## Matching a target effective hole mass within crystals of two elements

Target: an effective hole mass of 1.181 mₑ, within 0.040 mₑ. Candidates: 15 crystals of two elements. I calculate them one by one with LDA, in CP2K 2026.2. I start from the band gaps calculated earlier for each candidate.

| candidate | structure | band gap (eV) |
|---|---|---|
| SbI3 | R-3 | 1.89 |
| BN | zinc blende | 4.47 |
| Si5C7 | P1 | 0.88 |
| SiC | zinc blende | 1.36 |
| SiGe2 | Imm2 | 0.48 |
| CaS | rock salt | 2.11 |
| SnO | Cmce | 1.13 |
| CdSe | zinc blende | 0.37 |
| AsI3 | R-3 | 1.90 |
| GaN | wurtzite | 1.97 |
| NaCl | rock salt | 4.99 |
| ZnSe | P6_3mc | 1.24 |
| GaN | zinc blende | 1.82 |
| B2Te5 | I4/m | 0.61 |
| Mg2C | antifluorite | 1.94 |

Among crystals of two elements, a larger band gap has mostly gone with a larger effective hole mass in earlier results. This guides my choice. I begin with Si5C7 and get an effective hole mass of 0.359 mₑ. That is below the target. Next is BN, with a larger band gap of 4.47 eV. Result: 0.523 mₑ. Too low a result was obtained, and the next candidate, NaCl, was picked for its larger band gap of 4.99 eV. Its result is 1.159 mₑ. So this is the one, and I stop here.